# The pressure at which Co2SiO4 (spinel) attains a prescribed density

For Co2SiO4 (spinel), the pressure is sought at which the density equals 5.07 g/cm³ within a tolerance of 0.01 g/cm³. The calculations use PET-OMat-S in UPET. At settings other than 0, 4, 8 and 12 GPa, no runs could be done.

A first run is made at 12 GPa. It gives 5.35 g/cm³. It is known that pressure raises the density. With the current value too high, the search therefore moves to 8 GPa, where the result is 5.26 g/cm³. A linear estimate from the last two results places the target near −0.4 GPa. The run is made at 0 GPa, the closest available setting, and yields 5.07 g/cm³. With 5.07 g/cm³ at 0 GPa, the target of 5.07 g/cm³ is met.